## Screening crystals of space group C2 for a target band gap

This entry searches 14 crystals of space group C2 for one with a band gap of 0.496 eV, within 0.080 eV. Each candidate is calculated in turn with PBE+D3 in CP2K 2026.2. Earlier calculations already give the mean nearest-neighbour distance for every candidate, as listed here.

```
candidate    mean nearest-neighbour distance (Å)
Te2Se                                      2.746
Zn6TeSe3S2                                 2.397
Hg3SeS2                                    2.444
Cu2IN                                      2.055
Cd3SeS2                                    2.561
SiSe2                                      2.309
SnSiO4                                     1.772
Hg3TeS2                                    2.492
Mg2Cd2Te3Se                                2.696
TeSe2                                      2.577
As4S3O3                                    1.988
Bi4S3O3                                    2.414
P4S3O3                                     1.816
Sb4S3O3                                    2.219
```

For crystals of space group C2, earlier results point to a simple pattern: the mean nearest-neighbour distance and the band gap tend to move in opposite directions. A larger mean nearest-neighbour distance mostly means a smaller band gap, and the choice follows from that.

Starting with Hg3SeS2, the calculation gives 0.768 eV. That is too high, so the next candidate has a larger mean nearest-neighbour distance: Cd3SeS2, with 2.561 Å. It gives 0.406 eV. Drawing a straight line through the two latest results, the target should lie near a mean nearest-neighbour distance of 2.532 Å. The closest remaining candidate is Hg3TeS2 (2.492 Å), which yields 0.478 eV. This is the crystal that was being looked for, so the search ends here.